### Searching among crystals that contain antimony for a given mean nearest-neighbour distance

Among 14 crystals that contain antimony, which one has a mean nearest-neighbour distance equal to 2.70 Å, to within 0.02 Å? We answer this by calculating the mean nearest-neighbour distance of candidates in turn, using r2SCAN in VASP. The known mean atomic masses of the candidates are these.

| candidate | structure | mean atomic mass (u) |
|---|---|---|
| LaPd2Sb2 | P4/nmm | 119.1 |
| ZnSiSb2 | I-42d | 84.2 |
| Ca2TaSbO6 | P4/mmm | 47.9 |
| AgHgSbS3 | Cc | 87.7 |
| Li6SbAs | Amm2 | 29.8 |
| AlSb2As2N | I-4m2 | 72.4 |
| GaIn2Sb3 | Cc | 110.8 |
| MgGeSb2 | Pna2_1 | 85.1 |
| Ti2Sb2O7 | Fd-3m | 41.0 |
| Ga2InSb2As | Cm | 95.5 |
| Ca6SbAsN2 | Fm-3m | 46.5 |
| K2NbSbO6 | Pmm2 | 38.9 |
| Al4SbAs2P | Pmm2 | 51.3 |
| Si3Sb4 | P6_3/m | 81.6 |

Among crystals that contain antimony, a higher mean atomic mass has mostly gone with a larger mean nearest-neighbour distance in earlier results, and this guides which candidate to try.

The first candidate is Al4SbAs2P, whose mean nearest-neighbour distance comes out at 2.44 Å.

The result is below the target. The next candidate should have a higher mean atomic mass, and ZnSiSb2, at 84.2 u, gives 2.61 Å.

A straight line through the last two results puts the target at a mean atomic mass of about 101.6 u. Of the candidates left, Ga2InSb2As (95.5 u) comes nearest, and it gives 2.57 Å.

Contrary to the rule of thumb, Ga2InSb2As takes us further from the target. Clearly the mean atomic mass does not settle the matter alone, and we continue. To bring the value up, we move to GaIn2Sb3, whose mean atomic mass of 110.8 u is higher. Its result is 2.71 Å.

This crystal is therefore the one we wanted, found after four runs.